Searching crystals of space group P-4m2 that contain antimony for a target mean nearest-neighbour distance

Goal: find, among 15 crystals of space group P-4m2 that contain antimony, a crystal whose mean nearest-neighbour distance is 2.928 Å within 0.030 Å. Calculations use LDA in VASP, one candidate at a time.

Below, each candidate with its mean atomic mass, which is known beforehand.

| candidate | mean atomic mass (u) |
|---|---|
| GaSbN2 | 55 |
| AlBSb2 | 70 |
| La2Pt2BiSb | 166 |
| In2Au2PdSb | 142 |
| In2SbAs | 107 |
| Al2SbP | 52 |
| In2SbN | 91 |
| AlGaIn2Sb4 | 102 |
| Al2Au2PdSb | 113 |
| In2BiSb | 140 |
| InAlSb2 | 96 |
| Al2SbAs | 63 |
| BiSbO4 | 66 |
| GaInSb2 | 107 |
| Au2PdSn2Sb | 143 |

Earlier results for crystals of space group P-4m2 that contain antimony show that those with a higher mean atomic mass mostly have a larger mean nearest-neighbour distance. This guides the choice among the candidates. For BiSbO4, the first candidate, the calculated mean nearest-neighbour distance is 2.177 Å. With the value too low, La2Pt2BiSb comes next for its higher mean atomic mass of 166 u, and it gives 2.923 Å. Found it. This crystal meets the tolerance after two runs.